The aim was to find the biaxial strain in the (001) plane that brings the volume per atom of Zr2SiSnO8 (I-4m2) to 12.253 Å³, within 0.030 Å³. I calculated it with PBE in VASP 6.6.1. I can only run the calculation at the following settings: -1, 0, +1 and +2 %.

The first run, at +1 %, gives 12.583 Å³.

The current value is too high. From physics, stretching a crystal usually gives it more volume. The next setting is therefore -1 %, and there the value is 12.254 Å³. With this result the search is finished, after two runs in total.